The aim is to find the pressure at which the change in volume per atom of SrS (rock salt) reaches −3.43 %, within 0.20 %. Calculations with r2SCAN in GPAW 26.7.0 are used to answer this. Calculations are available only at the settings 1, 2, 3 and 4 GPa.

The search begins at 3 GPa, where the result is −4.93 %.

The value is below the target, and one result alone does not indicate the direction to go. A second run at 2 GPa gives −3.42 %.

That result is within the tolerance, and the search is complete after two runs.

Exactly −3.43 % would correspond, by interpolation between the runs, to about 2.01 GPa.